The task: find among 12 films that contain tellurium one whose ionisation energy is 5.751 eV, within 0.040 eV. I worked through the candidates one at a time with HSE06 in the unnamed plane-wave code.

Here is the band gap of each candidate, as found in earlier calculations.

| candidate | crystal structure | film | band gap (eV) |
|---|---|---|---|
| TeO2(100) | P4_12_12 | 9.7 Å | 4.054 |
| GaBiTeO6(11-20) | P312 | 10.4 Å | 3.577 |
| AuSbTe(110) | C2/c | 12.6 Å | 0.716 |
| Al2CuAgTe4(100) | I-42m | 12.1 Å | 1.383 |
| Mg2Zn3TeSe4(11-20) | R3m | 4.1 Å | 3.419 |
| Mg2Cd3Te3Se2(010) | Cm | 6.7 Å | 2.656 |
| MgTe(11-20) | NiAs type | 6.3 Å | 1.665 |
| ZnInAsTe(11-20) | R3m | 8.6 Å | 1.764 |
| Zn4BeTe2Se3(100) | Imm2 | 8.1 Å | 2.619 |
| Ag2GeTeS2(010) | Imm2 | 11.9 Å | 1.111 |
| ZnBeTe2(110) | I-42d | 10.3 Å | 2.554 |
| Zn2BeTeSe2(11-20) | P3m1 | 4.0 Å | 3.619 |

For films that contain tellurium, earlier results show a clear tendency: a larger band gap mostly comes with a higher ionisation energy. I let this guide the choice.

First up is ZnInAsTe(11-20), with an ionisation energy of 5.520 eV. Falling short of the target, I turned to a crystal with a larger band gap, ZnBeTe2(110) at 2.554 eV. It gives 5.747 eV. With this, the search is over: this crystal is the one I was after.